Here the question is which of 10 crystals that contain germanium reaches a mean nearest-neighbour distance of 2.418 Å, within 0.020 Å. We answer it by calculating one candidate after another with SevenNet-0 in SevenNet 0.13.0.

We already know the mean atomic mass of every candidate and list it below.

```
candidate	structure	mean atomic mass (u)
GeO2	Fd-3m	35
Fe6SiGe	P4/mmm	54
Ti4Ni3PtGe4	P-43m	71
ZrSiGeSnO8	Pm	37
In6IrGe2O8	Fm-3m	68
Cd2SiGeN4	Pc	48
CdGeAsN	P3m1	68
BaGeO3	P2_12_12_1	52
SiGe	P6_3/mmc	50
TiVSi2Ge2	C2	50
```

Among crystals that contain germanium, a higher mean atomic mass mostly goes with a larger mean nearest-neighbour distance, as earlier results show. The search uses this to pick candidates.

We begin with Fe6SiGe and obtain 2.530 Å. That is too high, so the next candidate has a lower mean atomic mass: Cd2SiGeN4, at 48 u. It gives 1.920 Å. The last two results, joined by a straight line, reach the target at a mean atomic mass of about 53 u. Next comes BaGeO3, the closest left at 52 u, which gives 1.948 Å. The search finds no crystal that meets the target. Its rule and the data collected so far limit the mean atomic mass of the wanted crystal to the range from 52 u to 54 u, but the list of untried candidates contains none in that range. Fe6SiGe gives the nearest value, 2.530 Å.